### Searching among crystals of space group Amm2 for a chosen effective electron mass

Calculations with r2SCAN in VASP are made one candidate at a time, to find which of 14 crystals of space group Amm2 has an effective electron mass of 0.960 mₑ, within 0.030 mₑ.

The table below lists the band gap of each candidate, taken from earlier calculations.

```
candidate   band gap (eV)
Ca8BiSb3O2            1.3
ZnCdGe4O10            2.0
AlGaIn6Se8            0.6
Ca8Bi3PO2             1.4
Al3InAs4              1.6
CsGeIBr2              1.0
AlGaIn6Te8            0.4
Al3InO4               2.4
ScTaGe2O6             3.3
Sr2HfTiO6             2.9
Ca8Bi3AsO2            1.3
Ca8Bi3SbO2            1.2
Mn2SeSO8              1.8
K4Ag2AsP              1.5
```

Guided by earlier results for crystals of space group Amm2, the search relies on the finding that those with a larger band gap mostly show a larger effective electron mass.

First up is Ca8Bi3AsO2, with a result of 0.257 mₑ. Below the target, then. Next in line is Sr2HfTiO6, chosen for its larger band gap of 2.9 eV, and it gives 1.907 mₑ. A linear estimate aims at a band gap of about 2.0 eV, and ZnCdGe4O10, at 2.0 eV, is the nearest candidate remaining. It gives 0.243 mₑ. The last two points suggest, along a straight line, a band gap near 2.4 eV. Among those left, Al3InO4 is closest at 2.4 eV, and its result is 0.941 mₑ. This is the crystal the search was looking for, found after four runs.